The exercise asked which of 10 crystals of space group I-4 had a band gap of 1.295 eV, within 0.100 eV. The band gap was calculated with LDA in GPAW, one candidate at a time. Earlier calculations had given the mean nearest-neighbour distance for every candidate. These values are collected in the following table.

\begin{tabular}{lr}
\hline
candidate & mean nearest-neighbour distance (Å) \\
\hline
In2CdSe4 & 2.58 \\
Li2AlGaTe4 & 2.62 \\
YInAg2S4 & 2.47 \\
ZrHfGe2O8 & 1.83 \\
NaSrLiGeS4 & 2.40 \\
BPO4 & 1.47 \\
ZnGa2Se4 & 2.41 \\
Ga2HgTe4 & 2.63 \\
Li2GaInTe4 & 2.64 \\
SiGeS4 & 2.14 \\
\hline
\end{tabular}

For crystals of space group I-4, earlier results indicated that a larger mean nearest-neighbour distance mostly went with a smaller band gap. We used this to choose among the candidates.

1. The search started with In2CdSe4. Its band gap was 0.743 eV.
2. Since the value was below the target, the search moved to a smaller mean nearest-neighbour distance with YInAg2S4, at 2.47 Å, which gave 1.302 eV.

This crystal met the target within the tolerance, and the search ended after two runs.